# A wanted density for Sc4Co7Ge6 (Im-3m) by adjusting the strain along [111] under uniaxial stress

The question is which strain along [111] under uniaxial stress gives Sc4Co7Ge6 (Im-3m) a density of 7.171 g/cm³, with a tolerance of 0.005 g/cm³. r2SCAN calculations in the unnamed code settle it. The choice is limited to -0.8, 0, +0.8 and +1.6 %, since calculations are possible at these settings and at no others.

A first run at -0.8 % yields 7.273 g/cm³. It is known that stretching a crystal usually lowers its density. Because the current value is too high, the next run used +0.8 % and obtained 7.206 g/cm³. Drawing a straight line through the last two results puts the target near +1.64 %. The run at +1.6 %, the nearest setting, gives 7.171 g/cm³. Since the result is within the tolerance, the search ends.